# Strain along [001] under uniaxial stress as a means to set the volume per atom of Hf3TiNb2N6 (C2/m)

Using VASP 6.6.1 with PBE, we search for the strain along [001] under uniaxial stress that brings the volume per atom of Hf3TiNb2N6 (C2/m) to 10.934 Å³ within 0.010 Å³. The accessible settings are restricted to -3, -1.5, 0, +1.5 and +3 %.

At +3 %, the result is 11.227 Å³. The current value is too high, and stretching a crystal usually gives it more volume. The search therefore moves to +1.5 %, with 11.154 Å³. A straight line through the last two runs reaches the target at about -3.0 %. The nearest available setting, -3 %, gives 10.930 Å³. The result lies within tolerance, so the search stops after three runs.

Below, each run is listed in the order in which it was made.

```
strain (%),volume per atom (Å³)
3,11.227
1.5,11.154
-3,10.930
```